For Ge2CO2 (I-4m2), we look for the share of Ge replaced by Si that brings the band gap to 2.09 eV, to within 0.06 eV, using PBE+D3(BJ) calculations in GPAW. For this, the options are 0, 25, 50, 75 and 100 %, with nothing outside that list.

First up is 100 %, giving 2.68 eV.

Run one used an extreme setting, and its value was too high. That leaves settings on one side only, and 75 % comes next, giving 2.33 eV.

By a linear estimate from the last two points, the target sits at about 58 %. The run at 50 %, the closest available, gives 2.09 eV.

Close enough to 2.09 eV, so no further runs are needed.